# Selection from crystals of space group P4/mmm by mean nearest-neighbour distance

Which of 13 crystals of space group P4/mmm has a mean nearest-neighbour distance of 2.063 Å, within 0.030 Å? We calculate the mean nearest-neighbour distance one candidate at a time with r2SCAN in the unnamed plane-wave code. Each candidate's mean atomic mass, known in advance, is given in the table.

| candidate | mean atomic mass (u) |
|---|---|
| BaCaSn2O6 | 51.1 |
| MgCuPb2O4 | 70.8 |
| GaInN2 | 53.1 |
| BaSrSbCl | 95.5 |
| CaCuS2 | 41.9 |
| MnPt | 125.0 |
| Sr2LiReO6 | 46.4 |
| CoMoSi4 | 44.5 |
| Sn2AsP | 85.8 |
| CdCo2Si | 64.6 |
| Li6BrClO2 | 18.9 |
| RhMo | 99.4 |
| ZrHfCN | 73.9 |

Prior data on crystals of space group P4/mmm link a higher mean atomic mass with a larger mean nearest-neighbour distance in most cases. This relation directs the search. We start with RhMo, which gives 2.726 Å. This is too high, so a crystal with a lower mean atomic mass follows: Sr2LiReO6, with 46.4 u. It gives 2.067 Å. No further candidates need to be examined, since this crystal meets the tolerance.